The Fermi velocity of AgPtMo2 (Pmm2) is to be brought to 3.90 ×10⁵ m/s, within 0.01 ×10⁵ m/s, by choosing the strain along [010] under uniaxial stress. Each run is an LDA calculation in Quantum ESPRESSO 7.5. We may carry out runs at -3.6, -2.4, -1.2 and 0 % and at no intermediate or additional settings.

A first calculation at -3.6 % yields 4.00 ×10⁵ m/s. The first run, at the outermost setting, gave a value that is too high. With that, the search can only move in one direction. Next comes -2.4 %, with a result of 3.95 ×10⁵ m/s.

A straight line through the last two runs reaches the target at about -1.2 %. The nearest available setting is -1.2 %, which gives 3.90 ×10⁵ m/s. This is within the tolerance of the target, so the search ends here.

Below is a summary of every run, listed in the order in which it was done.

```
strain (%)  mean Fermi velocity (×10⁵ m/s)
-3.6                                  4.00
-2.4                                  3.95
-1.2                                  3.90
```